At which biaxial strain in the (010) plane does the volume per atom of Mg2ZnO3 (C2/m) reach 9.585 Å³? A deviation of 0.030 Å³ is allowed. The runs use PBE in VASP. The settings at which a calculation may be performed are restricted to -3, -2, -1 and 0 %.

The first run is at 0 %. It gives 9.786 Å³. So far the result was too high. It is known that stretching a crystal usually gives it more volume. That pointed to -1 % as the next setting. The run gave 9.647 Å³. The direction was right. The step was too short. So -2 % is next, and it gives 9.513 Å³. Result: no setting fits. The neighbours -2 % and -1 % straddle the target of 9.585 Å³. Both miss it by more than the tolerance. The closer value is 9.647 Å³, for -1 %. A straight line between the two results reaches the target at about -1.5 %.